# Identification of a crystal of prescribed density among crystals that contain germanium

To find which of 14 crystals that contain germanium has a density of 5.310 g/cm³ within 0.200 g/cm³, calculations with r2SCAN+SOC in VASP 6.6.1 were carried out candidate by candidate. The mean atomic mass of each candidate is already known and is listed below.

```
candidate,structure,mean atomic mass (u)
SiGeSn2,P-4m2,84.5
TiPtGe,half-Heusler,105.2
GeSiC2,P-4m2,31.2
Si10GeSn8C,P1,65.8
Si5GeSn4,Cm,68.8
GePb,zinc blende,139.9
GeSnTeS,P4/mmm,87.8
GeTe,rock salt,100.1
RuGe,CsCl type,86.8
SiGe,wurtzite,50.4
GeS,rock salt,52.3
SiGe,zinc blende,50.4
GeSn,zinc blende,95.7
Ge3As4,P-43m,73.9
```

In the search, use was made of the tendency, seen in earlier results for crystals that contain germanium, of a higher mean atomic mass to go mostly with a higher density. A value of 9.967 g/cm³ was obtained for the first candidate, TiPtGe. As the value exceeded the target, SiGe (wurtzite), whose mean atomic mass is lower at 50.4 u, was calculated next and gave 3.909 g/cm³. By a linear estimate from the two latest results, the target corresponds to a mean atomic mass of about 63.1 u. The closest remaining candidate, Si10GeSn8C at 65.8 u, yielded 4.515 g/cm³. Drawing a straight line through the last two results gives a mean atomic mass of about 86.0 u. Calculation of RuGe, the nearest remaining candidate at 86.8 u, yielded 10.546 g/cm³. According to a linear estimate, a mean atomic mass of about 68.6 u is required. The nearest candidate left is Si5GeSn4, at 68.8 u, which gave 4.438 g/cm³. A straight line through the last two results places the target at a mean atomic mass of about 71.4 u. Of the remaining candidates, Ge3As4 comes nearest (73.9 u), and it gave 5.266 g/cm³. This crystal was therefore identified as the one sought, after six runs.